Which of 9 crystals of space group I-4m2 that contain oxygen has a minimum direct gap of 2.72 eV, within 0.03 eV? To answer this, the minimum direct gap was calculated one candidate at a time using PBE in SIESTA 5.4.2. These calculations start from crystal structures which had been relaxed with LDA beforehand.

Since the mean atomic mass is already available for every candidate, it is given in the following table.

```
candidate   mean atomic mass (u)
ScNbSiGeO8                 30.55
NbAlSiGeO8                 29.05
LaNbSiGeO8                 38.38
TaNbB2O8                   35.29
TaNbIn2O8                  52.62
YNbSiGeO8                  34.21
TaNbGa2O8                  45.11
TaNbAl2O8                  37.98
LuNbSiGeO8                 41.38
```

Previous results for crystals of space group I-4m2 that contain oxygen reveal a tendency for a higher mean atomic mass to accompany a smaller minimum direct gap, and the candidates were chosen with this in mind. The search begins with TaNbAl2O8, for which the calculation gives 3.44 eV. As this is too high, a crystal with a higher mean atomic mass was needed, so TaNbIn2O8 (mean atomic mass of 52.62 u) came next and gave 2.72 eV. This value is sufficiently close to the target, so this crystal is the one the search was aiming for.